I looked for a crystal among 13 crystals of three elements with a band gap of 8.642 eV, give or take 0.100 eV. Each candidate was calculated in turn with r2SCAN+D4 in the unnamed plane-wave code. The crystal structures were relaxed with r2SCAN before these calculations. I had the mean atomic mass for every candidate beforehand. Here it is:

```
candidate        mean atomic mass (u)
Al5As4P (Cm)                     46.6
BaCu3O4 (Cmmm)                   49.0
CaMg3Se4 (Cm)                    53.6
SrTe2O6 (Cmcm)                   48.8
BeCd2Se3 (Cc)                    78.5
BiBrO (Pnma)                    101.6
GaInSe3 (C2/m)                   84.3
Ba2Cu2O3 (C2/m)                  64.2
Zn2SeS (R3m)                     60.4
K2SiF6 (Fm-3m)                   24.5
Ga7Sb4As3 (Cm)                   85.7
In5As4P (Cm)                     90.5
Cd3SeS2 (P-3m1)                  80.1
```

Earlier results for crystals of three elements show that those with a higher mean atomic mass mostly have a smaller band gap. I used this to guide the choice.

First candidate: BeCd2Se3, with 1.777 eV.

Since the result is below the target, I picked K2SiF6, with a lower mean atomic mass of 24.5 u. Its result is 8.601 eV.

That is close enough to 8.642 eV, so the search ends with this crystal.